At which pressure does the mean nearest-neighbour distance of InTlSeS (P4/mmm) come to 2.8961 Å, within 0.0020 Å? We settle this by calculations with PBEsol in SIESTA 5.4.2. Calculations are available only at the following settings: 0, 0.5, 1 and 2 GPa.

We begin at 1 GPa and obtain 2.8839 Å. The value so far is too low. Since pressure usually brings the atoms closer together, the next setting to try is 0 GPa, which gives 2.8993 Å. Since the results at 0 GPa and 1 GPa bracket the target, the next run is at 0.5 GPa, in between, and it yields 2.8914 Å. The two neighbouring settings 0 GPa and 0.5 GPa bracket the target of 2.8961 Å, and neither comes within the tolerance. The nearer result belongs to 0 GPa and equals 2.8993 Å. Drawing a straight line between the two results suggests that the target would be reached at about 0.20 GPa.